We want to find the number of layers at which the band gap of SnO (Pmn2_1) comes to 1.64 eV, to within 0.05 eV, using PBE+D3(BJ) calculations in Quantum ESPRESSO. The calculations can be done at 1, 2, 3 and 4 layers and at no other settings.

The search begins at 1 layer, with a result of 2.55 eV. The first run already used the setting at the end of the range, and its value came out too high. Only settings on one side remain, so the next run used 3 layers, which gave 1.65 eV. That meets the target of 1.64 eV within the tolerance, which ends the search after two runs.